### The maximum zone-centre phonon frequency without LO shift of crystals of space group C2/m that contain cobalt compared with a target value

Sought: a crystal among 16 crystals of space group C2/m that contain cobalt whose maximum zone-centre phonon frequency without LO shift is 280.09 cm⁻¹, within 6.00 cm⁻¹. The maximum zone-centre phonon frequency without LO shift is obtained with MACE-MPA-0 in MACE 0.3.16, for one candidate at a time. For all candidates, the mean atomic mass is known beforehand. The values are listed below.

| candidate | mean atomic mass (u) |
|---|---|
| CoRuSi4 | 45.39 |
| Co3Pd2Si10 | 44.70 |
| Fe2Co5 | 58.05 |
| Nb2Co7 | 66.48 |
| Mn3CoTe4 | 91.77 |
| CoNi2Pd | 70.68 |
| CoNi2B3 | 34.79 |
| Fe3Co2 | 57.08 |
| Co3Ni2Si10 | 38.34 |
| Co3Pt2Si10 | 56.52 |
| Ti3Al2Co2 | 45.06 |
| LaCoSb3 | 112.62 |
| Co2NiPt | 92.91 |
| CoCu | 61.24 |
| Co4CuRu | 66.72 |
| Co3Pd | 70.80 |

The choice was guided by earlier results for crystals of space group C2/m that contain cobalt, in which the maximum zone-centre phonon frequency without LO shift is mostly lower where the mean atomic mass is higher.

CoRuSi4 is calculated first. A maximum zone-centre phonon frequency without LO shift of 358.75 cm⁻¹ is obtained. The last value lies above the target. Moving to a higher mean atomic mass, Fe2Co5 (58.05 u) is calculated, and 227.51 cm⁻¹ is obtained. A straight line through the last two results puts the target at a mean atomic mass of about 52.98 u. Of the remaining candidates, Co3Pt2Si10 comes closest with 56.52 u, and it gives 373.53 cm⁻¹. With the result too high, Fe3Co2 is taken next, as its mean atomic mass of 57.08 u is higher. It gives 279.40 cm⁻¹. The target 280.09 cm⁻¹ is thereby met, so this crystal was taken as the one looked for.